For BiSbTe3 (P3m1), I'm looking for the pressure that gives a lattice parameter c of 29.384 Å ± 0.020 Å, using PBEsol+D3 in SIESTA. Calculations were possible at 0, 0.5, 1 and 2 GPa, and at no other settings.

First run at 0 GPa: 29.537 Å. Pressure usually shortens the lattice parameters. Given that the value is too high, 0.5 GPa is the sensible next setting, and it gives 29.395 Å. This one is inside the tolerance, and the search ends with two runs.